Target: a mean nearest-neighbour distance of 1.893 Å for GeO2 (rutile), give or take 0.001 Å. The setting to find is the pressure. Calculations are done with PBE in GPAW 26.7.0. The available settings are 0, 1.5, 3 and 6 GPa. There are no runs at any other setting.

We start at 0 GPa. That gives 1.903 Å. Current value: too high. The physics says that pressure usually brings the atoms closer together, so the next setting is 1.5 GPa, and it yields 1.901 Å. On a straight line through the last two results, the target sits at about 7.5 GPa. At 6 GPa, the nearest setting, we get 1.893 Å. That meets the target of 1.893 Å within the tolerance, which ends the search.